For EuGaRu2As (I4mm), which biaxial strain in the (001) plane gives a mean nearest-neighbour distance of 2.618 Å, within 0.001 Å? We answer this with calculations in VASP 6.6.1, using PBE. The choice of settings is limited to -0.75, 0, +0.75 and +1.5 %, and no further values can be calculated.

Starting at 0 %, we obtain 2.612 Å.
As things stand the result is too low. We know that stretching a crystal usually moves its atoms apart, and this points towards +0.75 %. That setting gives 2.615 Å.
The last two points, joined by a straight line, reach the target at about +1.50 %. The closest available setting, +1.5 %, gives 2.618 Å.
This is within the tolerance of the target, and the search is complete.